### Tuning the volume per atom of ScAlGaInN4 (Imma) by biaxial strain in the (010) plane

At which biaxial strain in the (010) plane does ScAlGaInN4 (Imma) have a volume per atom of 10.240 Å³? Tolerance 0.020 Å³. Runs use PBEsol in VASP 6.6.1. Settings are limited to -1.6, -0.8, 0, +0.8 and +1.6 %. Other values cannot be run.

At 0 % the value is 10.360 Å³. So far the value is too high. We know that stretching a crystal usually gives it more volume. That points to -1.6 %, which gives 10.126 Å³. From a straight line through the last two results: about -0.82 %. Nearest setting, -0.8 %, gives 10.241 Å³. The result is within the tolerance. The search is finished after three runs.